**Which of the nitrogen vacancies has the wanted defect formation energy**

We seek, among 14 nitrogen vacancies, a crystal with a defect formation energy of 1.406 eV. A deviation of 0.200 eV is accepted. Each candidate is calculated separately with MACE-MPA-0+D3(BJ), using MACE 0.3.16. For each candidate, the maximum shift of a host atom has already been calculated. We collect these values here.

```json
[
  {"candidate": "AlAuC2N4", "crystal structure": "C2/m", "defect": "N vacancy (site 1 of 2), cell of 23 atoms", "max. shift of a host atom (Å)": 0.6},
  {"candidate": "Al5GaN6", "crystal structure": "Cm", "defect": "N vacancy (site 6 of 6), cell of 35 atoms", "max. shift of a host atom (Å)": 0.1},
  {"candidate": "Ge3N4", "crystal structure": "P6_3/m", "defect": "N vacancy (site 2 of 2), cell of 27 atoms", "max. shift of a host atom (Å)": 0.2},
  {"candidate": "Cu3N", "crystal structure": "ReO3 type", "defect": "N vacancy, cell of 31 atoms", "max. shift of a host atom (Å)": 0.1},
  {"candidate": "Al2Ga3InN6", "crystal structure": "P3m1", "defect": "N vacancy (site 4 of 6), cell of 35 atoms", "max. shift of a host atom (Å)": 0.1},
  {"candidate": "InN", "crystal structure": "wurtzite", "defect": "N vacancy, cell of 35 atoms", "max. shift of a host atom (Å)": 0.2},
  {"candidate": "Ge2SiN4", "crystal structure": "R3m", "defect": "N vacancy (site 3 of 4), cell of 27 atoms", "max. shift of a host atom (Å)": 0.0},
  {"candidate": "AgCNO", "crystal structure": "Cmcm", "defect": "N vacancy, cell of 31 atoms", "max. shift of a host atom (Å)": 1.4},
  {"candidate": "ZnAl6SiN8", "crystal structure": "Pm", "defect": "N vacancy (site 6 of 6), cell of 31 atoms", "max. shift of a host atom (Å)": 0.2},
  {"candidate": "Mg3ZnSi4N8", "crystal structure": "P1", "defect": "N vacancy (site 4 of 8), cell of 31 atoms", "max. shift of a host atom (Å)": 0.1},
  {"candidate": "ScAlN2", "crystal structure": "P4/mmm", "defect": "N vacancy (next to 4 Al and 2 Sc), cell of 31 atoms", "max. shift of a host atom (Å)": 0.2},
  {"candidate": "Sc2GaN3", "crystal structure": "P-3m1", "defect": "N vacancy (next to 3 Ga and 3 Sc), −0.5% biaxial strain in the (0001) plane, cell of 23 atoms", "max. shift of a host atom (Å)": 0.0},
  {"candidate": "AlGaInN3", "crystal structure": "Imm2", "defect": "N vacancy (next to 2 Ga and 2 In), cell of 29 atoms", "max. shift of a host atom (Å)": 0.2},
  {"candidate": "YSc2InN4", "crystal structure": "P4mm", "defect": "N vacancy (next to 1 In, 1 Sc and 4 Y), cell of 31 atoms", "max. shift of a host atom (Å)": 0.2}
]
```

We draw on earlier results for nitrogen vacancies. In these, a larger maximum shift of a host atom usually comes with a lower defect formation energy. The search is guided accordingly.

1. We begin with the N vacancy in ZnAl6SiN8. The result is 5.699 eV.
2. The result lies above the target. We therefore turn to a crystal with a larger maximum shift of a host atom: the N vacancy in AlAuC2N4, at 0.6 Å. Its value is 1.432 eV.

With this result the target is met. The search ends here.